This entry records a search for the pressure at which H3C4S2NO (P-1) attains a volume per atom of 10.4 Å³ to within 0.1 Å³, using HSE06+D3 in VASP. For this question the available runs cover 0, 2, 4 and 6 GPa only.

A first calculation at 0 GPa returns 12.8 Å³. So far the result is too high. It is known that pressure lowers the volume per atom, so 2 GPa is the natural next step, and it gives 11.3 Å³. Taking a straight line through the previous two runs, the target falls at about 3.2 GPa, and the closest setting that can be used, 4 GPa, produces 10.5 Å³. This result lies within the tolerance, and the search ends.